Among 13 crystals of four elements, I looked for one with a transverse speed of sound of 6.486 km/s, within 0.070 km/s. I calculated the transverse speed of sound with SevenNet-l3i5 in SevenNet, one candidate at a time. I already had the mean atomic mass of each candidate. The list follows.

```
candidate    structure  mean atomic mass (u)
HfTiPb2O6         Amm2                  73.7
LuYTa2O8            C2                  62.8
Co3Ni7PdPt        Pmmm                  74.1
Ni2PtSi4Ge        P2/m                  62.2
Mg2Cd2SeS3          Cm                  56.1
KGdRu2O6        P4/mmm                  49.4
Ba2Bi2Se3O2       C2/m                 106.8
Mg2BiSb3O12       Cmm2                  45.3
GaBiTeO6          P312                  55.8
TiV3Pd4Si4          Pm                  61.6
Mg3ZnGe4O12         C2                  31.0
NaLiB2C2         P-6m2                  12.6
CsKHCl            P4mm                  52.1
```

I chose candidates using a trend from earlier results for crystals of four elements. Within this group, a higher mean atomic mass is mostly accompanied by a lower transverse speed of sound. For the first candidate, KGdRu2O6, I obtained 2.986 km/s. That is too low, so I moved to a crystal with a lower mean atomic mass: NaLiB2C2, at 12.6 u. It gave 6.492 km/s. That matches the target of 6.486 km/s within the tolerance, which makes this crystal the one sought. The search took two runs.